# Screening crystals of space group R-3m by Fermi velocity

We looked for a crystal among 12 crystals of space group R-3m whose Fermi velocity is 7.947 ×10⁵ m/s, within 0.300 ×10⁵ m/s, calculating one candidate at a time using BLYP in SIESTA. Be aware that the structures were not relaxed with the same method. The relaxation was done earlier with PBEsol.

The mean atomic mass of every candidate is already known and is listed below.

| candidate | mean atomic mass (u) |
|---|---|
| Ag3Au | 130.15 |
| GeBiTe2 | 134.20 |
| CuPt | 129.31 |
| NiCu | 61.12 |
| IrRu3 | 123.86 |
| CoNi | 58.81 |
| CoAg | 83.40 |
| RhRu3 | 101.53 |
| FeNi | 57.27 |
| NiPt | 126.89 |
| NiPd | 82.56 |
| NiRu | 79.88 |

Among crystals of space group R-3m, a higher mean atomic mass has mostly gone with a higher Fermi velocity in earlier results, and the search uses this.

The first candidate is RhRu3, whose Fermi velocity comes out at 5.779 ×10⁵ m/s.

The value falls short, which points to a crystal with a higher mean atomic mass. Next is IrRu3 (123.86 u), giving 6.326 ×10⁵ m/s.

That is too low, so a crystal with a higher mean atomic mass comes next: GeBiTe2, with a mean atomic mass of 134.20 u. It gives 9.648 ×10⁵ m/s.

Drawing a straight line through the two most recent results gives a mean atomic mass of roughly 128.91 u. Among those left, CuPt (129.31 u) is nearest, and its result is 8.007 ×10⁵ m/s.

That settles it. This crystal is the one looked for, after four runs in total.